The volume per atom of ZrHfO4 (Pc) is to be brought to 12.065 Å³, within 0.020 Å³. The required biaxial strain in the (100) plane is found by runs with PBE, done in VASP. Calculations can be carried out at -1.5, -0.75, 0, +0.75 and +1.5 %, and at no other settings.

The first run is made at 0 %. It gives 11.849 Å³. +0.75 % is chosen next. The reason is that the current value is too low and stretching a crystal usually gives it more volume. The run at +0.75 % gives 11.961 Å³.

A straight line through the last two results points to about +1.45 %. The closest available setting, +1.5 %, gives 12.075 Å³. With this, the tolerance is met after three runs. No further runs are made.

For reference, the runs are tabulated below in the sequence in which they were performed.

```
strain (%)  volume per atom (Å³)
0                         11.849
0.75                      11.961
1.5                       12.075
```